For Al3Sb2P (I-4m2), the shear strain between [001] and [100] is sought at which the isotopically pure lattice thermal conductivity at 300 K equals 21.11 W/(m K) to within 0.10 W/(m K). Each run uses PBEsol in VASP 6.6.1. The available settings are limited to 0, +1.12, +2.25 and +3.38 %.

A first calculation at 0 % gives 23.05 W/(m K).

With the extreme setting already giving too high a value, only settings in one direction are left to test. Next is +2.25 %, with a result of 21.36 W/(m K).

The last step went in the right direction but not far enough, so the next run is at +3.38 %. It gives 21.12 W/(m K).

This meets the target of 21.11 W/(m K) within the tolerance, and no further runs are needed.

The following table collects every run described above, ordered as they were carried out.

```
strain (%)  lattice thermal conductivity at 300 K, single isotopes (W/(m K))
0                                                                      23.05
2.25                                                                   21.36
3.38                                                                   21.12
```